Goal: the strain along [0001] under uniaxial stress at which In5As2P3 (R3m) has a mean nearest-neighbour distance of 2.5921 Å, within 0.0004 Å. Calculations with GFN1-xTB in tblite. Choice of setting is restricted to 0, +0.5, +1 and +1.5 %.

Start at +0.5 %, giving 2.5952 Å.

Value too high. Because stretching a crystal usually moves its atoms apart, the search moves to 0 %. Result: 2.5922 Å. This is within tolerance, and the search ends after two runs.